This search covers 13 crystals that contain gallium. The target is a band gap of 0.9 eV, within 0.2 eV. G0W0@r2SCAN calculations in VASP are run for one candidate at a time. The geometries used here come from an earlier relaxation with r2SCAN.

The table below lists the mean atomic mass of each candidate, which is already known.

| candidate | mean atomic mass (u) |
|---|---|
| GaInCdO4 (R3m) | 51.6 |
| Sc2GaIn2N5 (R3m) | 45.9 |
| AlGa2Sb3 (I-4m2) | 88.6 |
| Ga2GeSe (I-42d) | 72.8 |
| AlGa2N3 (Imm2) | 34.7 |
| LiGaO2 (I4_1/amd) | 27.2 |
| MgGa2O4 (spinel) | 32.5 |
| Ga2AsP (Cm) | 61.3 |
| Ga6SbAsP4 (C222) | 61.6 |
| AlGaIn2As4 (R3m) | 78.3 |
| Mg2AlGa3O8 (R-3m) | 29.5 |
| Ga2SiSe (I-42d) | 61.6 |
| AlGaAg2S4 (I-42m) | 55.1 |

Earlier results for crystals that contain gallium show that those with a higher mean atomic mass mostly have a smaller band gap. This trend guides the choice of candidates.

First, Sc2GaIn2N5 is calculated. The result is 2.0 eV. The result exceeds the target. So we choose AlGaAg2S4, whose mean atomic mass is higher at 55.1 u. Its result is 2.4 eV. The result for AlGaAg2S4 runs against the rule. Clearly mean atomic mass is not the only factor. Since the value lay above the target, the next candidate was Ga2GeSe, which has a higher mean atomic mass of 72.8 u, and its calculation returned 1.4 eV. A straight line through the last two results puts the target at a mean atomic mass of about 81.6 u. Of the crystals left, AlGaIn2As4 comes nearest with 78.3 u, and it gives 1.0 eV. AlGaIn2As4 meets the target with 1.0 eV. The search took four runs.